Among 12 crystals that contain silver, which has an elastic constant C12 of 83.2 GPa, within 3.0 GPa? To find out, we calculated the elastic constant C12 of one candidate at a time with PET-OMAD-S in UPET.

The following table lists the formation energy of each candidate, taken from earlier calculations.

| candidate | formation energy (eV/atom) |
|---|---|
| SrAl2Ag2 (I4/mmm) | −0.250 |
| CuAgHgSiSe4 (I-4) | −0.254 |
| TiTaAg2 (P-6m2) | 0.183 |
| Cu2Ag2TeSe (P4mm) | −0.003 |
| ZnAgPt2 (P4/mmm) | −0.278 |
| SrAgGe3 (I4mm) | −0.345 |
| MgAg2SnSe4 (I-42m) | −0.440 |
| Al3Ag (Cu3Au type) | 0.027 |
| Ag3Bi (Cu3Au type) | 0.064 |
| Cs2YAgI6 (P4/mmm) | −1.333 |
| Cd3Ag3AsP2 (P-6) | 0.104 |
| ScAgSeS (R3m) | −1.136 |

For crystals that contain silver, earlier results indicate that the elastic constant C12 is mostly higher where the formation energy is higher. The choice of candidates follows this trend.

For the first candidate, Al3Ag, the calculation yields an elastic constant C12 of 72.4 GPa.

The value lies below the target. A crystal with a higher formation energy is therefore next: TiTaAg2, whose formation energy is 0.183 eV/atom. It gives 154.1 GPa.

A linear estimate from the last two results places the target near a formation energy of 0.048 eV/atom. The closest remaining candidate is Ag3Bi, at 0.064 eV/atom, which gives 68.6 GPa.

Fitting a straight line to the last two results gives a formation energy of about 0.084 eV/atom for the target. The next candidate is Cd3Ag3AsP2 (0.104 eV/atom), the nearest one remaining, which gives 83.0 GPa.

This crystal satisfies the target of 83.2 GPa, which ends the search.